### Matching a required minimum direct gap among crystals that contain germanium

Which of 11 crystals that contain germanium has a minimum direct gap of 3.34 eV, within 0.10 eV? The minimum direct gap is calculated with PBEsol in VASP 6.6.1, one candidate at a time.

Earlier calculations give the volume per atom of each candidate:

| candidate | volume per atom (Å³) |
|---|---|
| Li8GeSnO8 (Amm2) | 10.0 |
| Zr3GeO8 (P-43m) | 10.7 |
| ZrGe3O8 (Pm) | 13.5 |
| Zn4SiGeO8 (I-4) | 11.7 |
| Sr3GeSe (P3m1) | 33.6 |
| Rb3AuGe4 (Pmmn) | 32.2 |
| Ge4Sn3Te3Se4 (R3m) | 25.6 |
| Sr4GeTe4Se (R3m) | 32.9 |
| SiGeSn2O8 (Cmmm) | 10.4 |
| Sr2ZrGeO6 (Fm-3m) | 12.4 |
| Zr2GeSnO8 (I-4) | 10.9 |

Earlier results for crystals that contain germanium show that those with a larger volume per atom mostly have a smaller minimum direct gap. This guides the choice among the candidates.

First comes Rb3AuGe4. Its minimum direct gap is 0.99 eV. Too low, so the search moves to a smaller volume per atom. The choice is ZrGe3O8, with 13.5 Å³, which gives 3.38 eV. This crystal meets the target of 3.34 eV within the tolerance and is the one that was looked for.